Which of 11 crystals of space group Fm-3m has a maximum atomic spin moment of 1.85 μB, within 0.08 μB? We calculate the maximum atomic spin moment for one candidate at a time, with LAK in VASP. All structures are first relaxed with PBEsol. Only then do we compute the values. Earlier calculations give the density of states near the Fermi level of each candidate. The table lists them.

```
candidate  DOS within 0.2 eV of the Fermi level (states/eV per atom)
Ba2CoWO6                                                       0.486
La2AlRuO6                                                      0.309
La2FeSnS6                                                      0.368
Ba2VSbO6                                                       0.531
Fe3Sn                                                          0.814
K2MnAgF6                                                       0.198
K2MnCuF6                                                       0.208
Rb2KVF6                                                        0.757
K2MnAuF6                                                       0.139
Ba2FeWO6                                                       0.191
K2LiMnF6                                                       0.440
```

Among crystals of space group Fm-3m, a higher density of states near the Fermi level mostly goes with a smaller maximum atomic spin moment, as earlier results show. This guides our next pick.

Ba2CoWO6 goes first. It gives 2.73 μB. We need a lower value, so we move to a higher density of states near the Fermi level. Rb2KVF6 has 0.757 states/eV per atom and gives 1.87 μB. This is within the tolerance of the target, and the search stops after two runs.